Which of 10 crystals of space group P2_1 that contain oxygen has a lattice parameter b of 4.9756 Å, within 0.0300 Å? The lattice parameter b is calculated for one candidate at a time with LDA in VASP 6.6.1.

The mean atomic mass, already known, is listed for each candidate below.

| candidate | mean atomic mass (u) |
|---|---|
| ZrGeO4 | 38 |
| ZrHfO4 | 56 |
| ZrTiO4 | 34 |
| ZrHfTeSO2 | 77 |
| SiGeN2O | 29 |
| Zr2TeSO2 | 62 |
| SiGeO4 | 27 |
| ZrNbO4 | 41 |
| TiSiN2O | 24 |
| Hf2TeSO2 | 91 |

For crystals of space group P2_1 that contain oxygen, earlier results point to a trend: a higher mean atomic mass mostly comes with a larger lattice parameter b. The choice of candidates follows it.

The first candidate is ZrTiO4, with a lattice parameter b of 5.0300 Å. For SiGeN2O, chosen for its lower mean atomic mass of 29 u after a result that was too high, the calculation gives 4.9607 Å. Since the result falls within the tolerance of the target, this crystal is the answer and the search ends.